Goal: find the shear strain between [0001] and [11-20] at which the Fermi velocity of Ru (hcp) reaches 6.578 ×10⁵ m/s, within 0.006 ×10⁵ m/s. Calculations with PBEsol in VASP 6.6.1 are used to answer this. We can run at 0, +1.5, +3 and +4.5 %, with nothing in between.

At +3 %, the first calculation returns 6.531 ×10⁵ m/s. The value lies below the target. Since one run cannot tell which direction helps, a second is made at 0 %, with 6.595 ×10⁵ m/s. Fitting a straight line to the last pair of runs points to about +0.8 %. At +1.5 %, the nearest setting on offer, the result is 6.581 ×10⁵ m/s. That is within tolerance, so the search stops here.

Every run mentioned above appears in the table below, in run order.

\begin{tabular}{lr}
\hline
strain (\%) & mean Fermi velocity (×10⁵ m/s) \\
\hline
3 & 6.531 \\
0 & 6.595 \\
1.5 & 6.581 \\
\hline
\end{tabular}